## Finding the pressure at which Al2Pt (antifluorite) reaches a target mean nearest-neighbour distance

Using LAMMPS at the EAM level, I search for the pressure that brings the mean nearest-neighbour distance of Al2Pt (antifluorite) to 2.5334 Å, with a tolerance of 0.0010 Å. For this question I was limited to 0, 1.5, 3 and 4.5 GPa.

I start at 0 GPa and obtain 2.5438 Å. At this point my result was too high. It is known that pressure usually brings the atoms closer together, so the next setting I chose was 3 GPa, and it yielded 2.5244 Å. The last two runs, joined by a straight line, put the target at roughly 1.6 GPa. At 1.5 GPa, the nearest available setting, I find 2.5337 Å. The result agrees with 2.5334 Å within the tolerance, which concluded the search. In total I made three runs.